For Ta2NbVO8 (Cmm2), the biaxial strain in the (001) plane is varied until the volume per atom comes to 11.583 Å³, within 0.020 Å³. The calculations use PBEsol in GPAW 26.7.0. The available settings are -1, 0, +1 and +2 %, and runs at any other setting are not possible.

Run 1, at −1 %: 11.256 Å³. Stretching a crystal usually gives it more volume. With the value too low, 0 % is the next setting, and it yields 11.362 Å³. A straight line through the last two runs reaches the target at about +2.1 %. The nearest available setting is +2 %, which gives 11.591 Å³. This is within the tolerance, and the search ends after three runs.